Searching among crystals that contain silicon for a given minimum direct gap

We now seek, among 14 crystals that contain silicon, a crystal with a minimum direct gap of 6.03 eV, allowing 0.20 eV. The minimum direct gap is obtained with HSE06+D3(BJ)-ATM in the unnamed code for one candidate after another. The structures used here are not relaxed with the present method but had been relaxed earlier with PBEsol. Before any calculation, we have the mean atomic mass of each candidate, as listed below.

\begin{tabular}{lr}
\hline
candidate & mean atomic mass (u) \\
\hline
SiO2 (C222\_1) & 20.03 \\
TiSiN2O (Cc) & 23.99 \\
HfSi4C5 (R3m) & 35.09 \\
TiSiC2 (R3m) & 24.99 \\
HfSiN2O (Cc) & 50.12 \\
W2MoSi6 (C222) & 70.24 \\
TiSiO4 (I4\_1md) & 23.32 \\
Si4SnC5 (R3m) & 29.11 \\
MgSiO3 (R-3) & 20.08 \\
TiSi2O6 (C2) & 22.23 \\
SiGeO4 (I4\_1md) & 27.45 \\
ZrSiN2O (Cc) & 32.66 \\
Ge2SiN4 (Cc) & 32.77 \\
SiGeN2O (Cc) & 28.95 \\
\hline
\end{tabular}

Among crystals that contain silicon, a higher mean atomic mass has mostly gone together with a smaller minimum direct gap in earlier results, and the search makes use of this.

The search starts with Ge2SiN4. Its minimum direct gap is 4.25 eV.

To bring the value up, we move to a lower mean atomic mass and take SiO2, at 20.03 u. The calculation gives 7.38 eV.

The two latest results, taken on a straight line, point to a mean atomic mass of roughly 25.52 u. We choose TiSiC2, whose mean atomic mass of 24.99 u is the nearest remaining, and obtain 2.23 eV.

A straight line through the last two results puts the target at a mean atomic mass of about 21.33 u. Of the remaining candidates, TiSi2O6 comes nearest, at 22.23 u, and it gives 6.15 eV.

Since the result is within the tolerance, the search has found its crystal.